For Mg2SnBr6 (single layer), the ionisation energy is to be brought to 6.358 eV within 0.010 eV by choosing the biaxial strain in its plane. Runs use PBEsol in VASP. The choice is restricted to -1.6, -0.8, 0, +0.8 and +1.6 %.

A first run is made at 0 %. It gives 6.258 eV. The value is below the target. With only one run the direction is unclear, so -1.6 % is tried next, giving 6.157 eV.

A straight line through the two latest points meets the target at roughly +1.58 %. Next is +1.6 %, the nearest available, giving 6.358 eV. That is within the tolerance, so the search ends here.